Using GPAW at the PBE level, we search for the biaxial strain in the (0001) plane at which the volume per atom of MoN (P6_3/mmc) equals 9.890 Å³ within 0.030 Å³. Calculations could be carried out only at -2, -1, 0, +1 and +2 %.

We begin at 0 %, which gives 10.054 Å³.

The value obtained so far is too high. Since stretching a crystal usually gives it more volume, the next run used −1 %, which gave 9.905 Å³.

The result agrees with the target of 9.890 Å³ within the tolerance, which concludes the search.